### Pressure and the mean nearest-neighbour distance of BP (wurtzite): locating a target value

Exercise: at which pressure does the mean nearest-neighbour distance of BP (wurtzite) reach 1.925 Å, within 0.001 Å? We answer this with calculations using PBEsol in VASP. Calculations are available only at 0, 2, 4 and 8 GPa.

First, a run at 0 GPa. This gives 1.952 Å.

We have a value that is too high. It is known that pressure usually brings the atoms closer together. This points to 4 GPa as the next setting. That run gives 1.938 Å.

Fit a straight line to the last two points. The target falls at about 7.7 GPa. So the next run is at 8 GPa. It gives 1.925 Å.

The result lies within the tolerance. We are done after three runs.

All runs so far are collected in the following table, in order.

```
pressure (GPa)  mean nearest-neighbour distance (Å)
0                                             1.952
4                                             1.938
8                                             1.925
```